Determination of the strain along [0001] under uniaxial stress that gives MgSiO3 (R-3) a specified density

At which strain along [0001] under uniaxial stress does the density of MgSiO3 (R-3) come to 3.623 g/cm³, within 0.005 g/cm³? Calculations with rigid-ion Morse, performed in LAMMPS, are used to answer this. Only the following settings can be evaluated: -2, -1, 0, +1 and +2 %.

An initial run is made at 0 % and gives 3.602 g/cm³.

At this stage the result is too low. It is known that stretching a crystal usually lowers its density. The search therefore moves to -1 %, where the value is 3.626 g/cm³. This satisfies the tolerance, and the search is concluded.